Calculations with PBEsol in GPAW are used to determine the biaxial strain in the (0001) plane at which the mean nearest-neighbour distance of NaTiBrN (R3m) equals 2.40 Å, within 0.01 Å. Runs can be performed at -1.5, 0, +1.5 and +3 %, and at no other setting.

Starting at +1.5 %, the calculation returns 2.38 Å. It is known that stretching a crystal usually moves its atoms apart. As the value was too low, the search moved to +3 %, and the result was 2.40 Å. This meets the target within the tolerance. In total, two runs were needed.